In this example we search 10 crystals that contain arsenic for one with a band gap of 0.39 eV, within 0.02 eV. Each candidate's band gap is calculated in turn with PBE in Quantum ESPRESSO. From earlier calculations we already know the formation energy of each candidate:

```
candidate           formation energy (eV/atom)
GaIn5As3P3 (P31m)                      -0.2386
B2AsN (P-4m2)                           0.1175
Mg2CdAs2 (P-4m2)                       -0.3618
AlIn3As2P2 (Amm2)                      -0.2969
Li4AsH (I4_1/a)                        -0.5383
Al3BAs4 (P-43m)                        -0.2382
PdReAs (P31m)                           0.3949
LiPd2AsO4 (P4/nmm)                     -0.9664
In5Sb4As (I-4m2)                       -0.1259
Al2InSbAs2 (Cm)                        -0.3037
```

A helpful pattern from earlier results on crystals that contain arsenic is that a higher formation energy usually comes with a smaller band gap. We follow it when choosing.

We begin with Al2InSbAs2, which gives a band gap of 0.58 eV. We are above the target, so we go to In5Sb4As, whose formation energy is higher at -0.1259 eV/atom. This gives 0.00 eV. If we draw a straight line through the last two results, the target falls at a formation energy of roughly -0.2455 eV/atom. The closest remaining candidate is GaIn5As3P3 (-0.2386 eV/atom), which gives 0.00 eV. Since the value is too low, we look for a lower formation energy. AlIn3As2P2 has -0.2969 eV/atom, and its result is 0.38 eV. This lies within the tolerance, so we have found our crystal after four runs.